Setting the mean nearest-neighbour distance of Ga3InCu4O8 (C2/m) by adjusting the biaxial strain in the (001) plane

We want the biaxial strain in the (001) plane at which Ga3InCu4O8 (C2/m) has a mean nearest-neighbour distance of 1.8563 Å, give or take 0.0010 Å, and find it with LDA in the unnamed plane-wave code. We can run calculations at -1.6, -0.8, 0, +0.8 and +1.6 % and at no other settings.

The first run, at 0 %, gives 1.8605 Å. As stretching a crystal usually moves its atoms apart, and the result so far is too high, -0.8 % is tried next. It yields 1.8537 Å. The search ends without a match. -0.8 % and 0 % are adjacent settings whose results bracket 1.8563 Å, yet both fall outside the tolerance. -0.8 % comes closest, giving 1.8537 Å. Interpolating linearly between them puts the target at roughly -0.49 %.